This search varies the strain along [0001] under uniaxial stress for GaInN2 (P3m1). The target minimum direct gap is 0.24 eV, within 0.01 eV. Each run is a calculation with PBEsol in Quantum ESPRESSO 7.5. Only the settings -1, -0.5, 0, +0.5 and +1 % can be computed.

The first run, at -1 %, gives 0.27 eV. The value from the first run is too high. That run used an extreme setting, so only one direction is left. We take 0 % next. The result is 0.21 eV. The last two runs define a straight line. It meets the target near -0.50 %. The closest setting is -0.5 %, which gives 0.24 eV. The run at -0.5 % gives 0.24 eV. This meets the target of 0.24 eV. Total: three runs.